This search looks for the biaxial strain in the (001) plane at which Mg4ZnCdO6 (Pm) has a minimum direct gap of 2.49 eV, within 0.01 eV. Each run uses PBE in SIESTA 5.4.2. Geometries were taken from an r2SCAN relaxation done beforehand. Runs are available only at -1, -0.5, 0, +0.5 and +1 %.

The first setting is -1 %. It gives 2.57 eV.

The starting setting was the most extreme one available. Its value exceeded the target. Settings on the far side do not exist, so the search moved the other way. With 0 %, the value is 2.52 eV.

A linear estimate from the last two runs puts the target near +0.60 %. The closest setting is +0.5 %, which gives 2.49 eV.

This is within the tolerance of the target, so the search stops.